To identify which of 9 crystals of three elements had a volume per atom of 14.57 Å³ within 0.60 Å³, the candidates were calculated individually with SevenNet-l3i5 in SevenNet.

For all candidates, the mean atomic mass was available beforehand. The values are listed below.

| candidate | mean atomic mass (u) |
|---|---|
| KBiO2 (P6_3/mmc) | 70.02 |
| Zn3Te2Se (Cmc2_1) | 88.39 |
| Mg3Te2S (P3m1) | 60.03 |
| CdPbS2 (R3m) | 95.93 |
| GaInP2 (P3m1) | 61.62 |
| Al4Ga8C3 (C2) | 46.78 |
| GeSn2C (Cm) | 80.52 |
| InAuO2 (R-3m) | 85.95 |
| LiFeS2 (P-3m1) | 31.73 |

In earlier results for crystals of three elements, crystals whose mean atomic mass was higher mostly also had a larger volume per atom. Candidates were chosen with this in mind.

For GaInP2, the first candidate, the calculated volume per atom was 23.66 Å³. Being too high, the result led to the choice of LiFeS2, a crystal with a lower mean atomic mass of 31.73 u, which yielded 14.29 Å³. This crystal satisfied the requirement of 14.57 Å³, and the search closed after two runs.